# Finding a target bulk modulus among crystals of four elements

This memo tracks a search through 16 crystals of four elements for a bulk modulus of 227 GPa, within 10 GPa. Each candidate is run separately with MACE-MPA-0 in MACE 0.3.16. The volume per atom for each candidate is already known from earlier calculations:

| candidate | structure | volume per atom (Å³) |
|---|---|---|
| Fe7Co3NiPd3 | P4mm | 12.72 |
| Mg4TeSe2S | I-42m | 27.71 |
| Al3In3Co2Au2 | Pm | 17.86 |
| TiTaWN3 | P-62c | 10.46 |
| Co3PtRuSi10 | Imm2 | 14.03 |
| Cd4B3SbO10 | Cm | 12.80 |
| PdIr3SiGe | Pmma | 14.51 |
| ScHf4AlN2 | P-6m2 | 16.53 |
| Ti2Mo2CN3 | P3m1 | 10.07 |
| Si5GeSnC5 | P3m1 | 12.74 |
| Li4Au2SnPb | R3m | 18.08 |
| HfW2CN2 | P-3m1 | 10.89 |
| Ga6Sb2P3N | P3m1 | 21.88 |
| GaCuTeSe | P4/mmm | 21.15 |
| ZrHfW2N4 | P-6m2 | 10.97 |
| CdFe4P4S | I4/mmm | 17.95 |

The choice is guided by earlier results for crystals of four elements, where a larger volume per atom usually came with a lower bulk modulus.

First up is Al3In3Co2Au2, with a bulk modulus of 103 GPa.

Below target, so on to HfW2CN2, where the volume per atom is smaller (10.89 Å³). It gives 252 GPa.

From the last two runs, a linear estimate suggests a volume per atom near 12.06 Å³. Fe7Co3NiPd3 is closest among the rest at 12.72 Å³, and it comes out at 171 GPa.

A linear estimate from the last two points lands at about 11.45 Å³ for volume per atom. The closest remaining candidate is ZrHfW2N4 (10.97 Å³), which gives 224 GPa.

This crystal fits the requirement, which wraps up the search after four runs.